At which biaxial strain in the (0001) plane does the band gap of CaCd2P2 (P-3m1) come to 0.52 eV, within 0.01 eV? Calculations with LDA in FLEUR answer this. The crystal structures come from an earlier relaxation with a different method, PBEsol. Only the settings -1.2, 0, +1.2 and +2.4 % are available for this search.

Starting at 0 %, the calculation gives 0.78 eV.

This is above the target. One run does not show which way to move, so a second run follows at +2.4 %. It gives 0.52 eV.

With this result inside the tolerance, the search concludes after two runs.